## Searching films that contain selenium for a wanted electron affinity

Which of 8 films that contain selenium has an electron affinity of 3.51 eV, within 0.04 eV? We calculate the electron affinity with vdW-DF-cx in SIESTA 5.4.2, one candidate at a time. The crystal structures come from an earlier relaxation with PBEsol.

The table below lists the band gap of every candidate, taken from earlier calculations.

| candidate | crystal structure | film | band gap (eV) |
|---|---|---|---|
| CdPbSeS(11-20) | R3m | 6.1 Å | 2.1 |
| LiAgSe(100) | P2_1 | 8.2 Å | 1.8 |
| SnPbSeS(11-20) | R3m | 4.2 Å | 1.3 |
| Zn4CdSe5(100) | I-4m2 | 6.1 Å | 2.0 |
| Zn3Hg2SeS4(010) | Imm2 | 7.9 Å | 1.2 |
| SnPb4Se5(100) | I4/mmm | 4.3 Å | 1.4 |
| GaAgTeSe(010) | Cc | 12.9 Å | 1.2 |
| MgZnSe2(10-10) | P6_3mc | 3.5 Å | 2.9 |

To choose among the candidates, the search uses what earlier results show for films that contain selenium, namely that a larger band gap mostly comes with a smaller electron affinity. Starting with GaAgTeSe(010), we find an electron affinity of 4.04 eV. Since the value is too high, we choose Zn4CdSe5(100), with a larger band gap of 2.0 eV. The calculation gives 3.53 eV. This value meets the target of 3.51 eV, so the search has found its crystal.